The aim is to find, among 11 crystals of space group I4/mmm, one whose formation energy is -0.987 eV/atom to within 0.100 eV/atom. Each candidate is calculated in turn with r2SCAN, using VASP.

The table below lists the mean nearest-neighbour distance for each candidate, taken from earlier calculations.

| candidate | mean nearest-neighbour distance (Å) |
|---|---|
| AuPd | 2.81 |
| TiAu2 | 2.81 |
| CsRbK2Nb4O12 | 2.18 |
| Sr2VO4 | 2.10 |
| Lu2MgO4 | 2.00 |
| TaNb2C3 | 2.22 |
| HfH2 | 2.04 |
| Mg3Sn2As2O2 | 2.44 |
| Ge5Te4Se | 2.90 |
| GdRu2Si2 | 2.53 |
| GeO2 | 1.72 |

To pick the next candidate, it helps that in earlier results for crystals of space group I4/mmm, those with a larger mean nearest-neighbour distance mostly had a higher formation energy.

The first candidate is Lu2MgO4, and its formation energy comes out as -3.350 eV/atom. That is too low, so a crystal with a larger mean nearest-neighbour distance is next: AuPd, whose mean nearest-neighbour distance is 2.81 Å. It gives -0.080 eV/atom. A linear estimate based on the last two results gives a mean nearest-neighbour distance of roughly 2.59 Å. Among those left, GdRu2Si2 is closest at 2.53 Å. Its result is -0.932 eV/atom. That matches the target of -0.987 eV/atom, and the search ends after three runs.